The aim is to find the biaxial strain in the (001) plane that gives ZrTi2Pb3O9 (P4mm) a minimum direct gap of 1.87 eV, to within 0.03 eV. We run calculations with PBEsol in VASP to find it. The runs are limited to -2, -1, 0, +1 and +2 %.

The first run is at 0 %. It gives 2.00 eV. That is too high. To find out which way to go, we make a second run at −2 %. The result is 2.42 eV. Fitting a straight line to the last two runs, we expect the target at about +0.6 %. We run at +1 %, as close as we can get. The result is 1.87 eV. This is within the tolerance, and the search is finished.